Which of the crystals of space group P-4m2 reaches the wanted Young's modulus

Out of 11 crystals of space group P-4m2, one with a Young's modulus of 120.67 GPa is sought, within 4.00 GPa. Each candidate is calculated in turn with LDA in GPAW 26.7.0. The table below gives the mean nearest-neighbour distance of every candidate, taken from earlier calculations.

| candidate | mean nearest-neighbour distance (Å) |
|---|---|
| ZnCdSe2 | 2.46 |
| In2SbP | 2.61 |
| TiSiC2 | 1.92 |
| Al3InSb4 | 2.66 |
| GaInSb2 | 2.67 |
| ZnHg3Te4 | 2.72 |
| SiGe2Pb | 2.49 |
| SiSnC2 | 1.97 |
| MgZnO2 | 1.94 |
| Al2AsP | 2.38 |
| Al2SbAs | 2.51 |

Previous results for crystals of space group P-4m2 suggest a link: a larger mean nearest-neighbour distance mostly comes with a lower Young's modulus. The choice of candidates follows this.

The first calculation, for In2SbP, gives 68.97 GPa. Too low. The search moves to a smaller mean nearest-neighbour distance and takes Al2AsP (2.38 Å). Its result is 112.53 GPa. Since the value is too low, MgZnO2 is chosen next for its smaller mean nearest-neighbour distance, 1.94 Å. It gives 121.74 GPa. That matches the target of 120.67 GPa, so this is the crystal sought. The search stops here.